The task was to find the biaxial strain in the (100) plane at which the maximum zone-centre phonon frequency without LO shift of Sc3AlN4 (Pmmm) reached 675.2 cm⁻¹, within 0.8 cm⁻¹. This was answered with calculations using PBEsol in VASP. Calculations were possible only at -0.75, 0, +0.75 and +1.5 %, so the search was restricted to these settings.

At 0 %, the first calculation gave 680.4 cm⁻¹. This came out too high, but one run alone did not show the direction, so a second run followed at −0.75 %, giving 685.1 cm⁻¹. A linear estimate from the last two runs put the target at about +0.83 %, so we ran at +0.75 %, the closest setting available. It gave 675.2 cm⁻¹. This met the requirement, and no further runs were made.

All runs made so far are collected in the following table in the order they were carried out.

```json
[
  {"strain (%)": 0, "max. phonon at Γ, no LO shift (cm⁻¹)": 680.4},
  {"strain (%)": -0.75, "max. phonon at Γ, no LO shift (cm⁻¹)": 685.1},
  {"strain (%)": 0.75, "max. phonon at Γ, no LO shift (cm⁻¹)": 675.2}
]
```